Candidates for a given minimum direct gap from crystals of space group P6_3/mmc that contain oxygen

This search covers 11 crystals of space group P6_3/mmc that contain oxygen. The target is a minimum direct gap of 1.433 eV, within 0.080 eV. PBE calculations in the unnamed code are run for one candidate at a time.

The formation energy of each candidate is known from earlier calculations. The values are listed below.

```
candidate  formation energy (eV/atom)
Ca3BAsO3                      -2.3853
CoAgO2                        -0.7677
RbScO2                        -2.6496
Zn4AlInO7                     -1.7358
LiInO2                        -1.6184
ScZn4InO7                     -1.8051
Na2O                          -1.0459
Ba3BAsO3                      -2.3001
NaBiO2                        -1.0972
InCuO2                        -1.1140
AlInO3                        -2.2349
```

For crystals of space group P6_3/mmc that contain oxygen, earlier results link the formation energy and the minimum direct gap. Where the formation energy is higher, the minimum direct gap is mostly smaller. This guides the selection.

The calculation for RbScO2 comes first. It yields 3.893 eV. The value is above the target. The next candidate needs a higher formation energy. NaBiO2 has -1.0972 eV/atom and gives 1.768 eV. A straight line through the last two results puts the target at a formation energy of about -0.8525 eV/atom. Of the crystals left, CoAgO2 comes nearest with -0.7677 eV/atom, and it gives 0.469 eV. From a linear estimate through the last two points, the target lies at a formation energy of about -1.0122 eV/atom. Na2O, at -1.0459 eV/atom, comes closest and returns 1.550 eV. The search ends here without a match. The results so far and the search rule place the wanted crystal at a formation energy between -1.0459 eV/atom and -0.7677 eV/atom. None of the untried candidates has a formation energy in that range. The closest result was that of Na2O, at 1.550 eV.